We search 9 sheets that contain tellurium for an interlayer binding energy of 0.182 J/m², allowing 0.006 J/m². The candidates are calculated one after another with rev-vdW-DF2, using VASP 6.6.1.

Earlier calculations give the layer spacing of each candidate, as listed in the table below.

| candidate | form | layer spacing (Å) |
|---|---|---|
| WTeS | parallel, S over Te | 7.2451 |
| GeBi2Te3Se | parallel, Te over Se | 13.8570 |
| WTeSe | turned 180°, Se over a hollow | 6.9399 |
| SnSb2Te4 | turned 180°, Te over Te | 15.0629 |
| WTe2 | turned 180°, Te over a hollow | 7.2771 |
| Sc2GeTe2Se2 | turned 180°, Se over Te | 14.6657 |
| MoTe2 | parallel, Te over a hollow | 7.0440 |
| Bi2Te2Se | parallel, Te over Bi | 10.4268 |
| GeSb2Te4 | parallel, Te over Sb | 14.2294 |

Earlier results for sheets that contain tellurium show that those with a larger layer spacing mostly have a lower interlayer binding energy. This guides the choice. We begin with Sc2GeTe2Se2. Its interlayer binding energy comes out as 0.202 J/m². This is too high, so the next candidate should have a larger layer spacing: SnSb2Te4, with 15.0629 Å. It gives 0.185 J/m². Its value matches the target of 0.182 J/m² within the tolerance, and the search stops after two runs.